The target is a formation energy of -0.3621 eV/atom, with a tolerance of 0.0400 eV/atom. There are 10 crystals of three elements to choose from. Each formation energy comes from a PW91 calculation in Quantum ESPRESSO 7.5. Previously calculated values of the mean nearest-neighbour distance are shown below. Each row is one candidate.

| candidate | structure | mean nearest-neighbour distance (Å) |
|---|---|---|
| Hf4C3N | Pm-3m | 2.312 |
| Sb2AsN | P-4m2 | 2.435 |
| HfRuN | P3m1 | 2.159 |
| Zr4C3N | Pm-3m | 2.340 |
| LiZnSb | P6_3mc | 2.747 |
| Nb6BiSb | Pm-3 | 2.720 |
| NbMoN2 | P-3m1 | 2.198 |
| LiMgSn | half-Heusler | 2.785 |
| TaNbMo | P3m1 | 2.782 |
| ZrTaC2 | P4/mmm | 2.283 |

The choice of candidate relies on earlier results for crystals of three elements. In those results, the formation energy is mostly higher where the mean nearest-neighbour distance is larger.

The first crystal tried is Zr4C3N, with a formation energy of -1.2050 eV/atom.

The value falls short of the target. The search moves to a larger mean nearest-neighbour distance. LiZnSb has 2.747 Å and gives -0.3855 eV/atom.

This crystal meets the target. No further candidates were checked.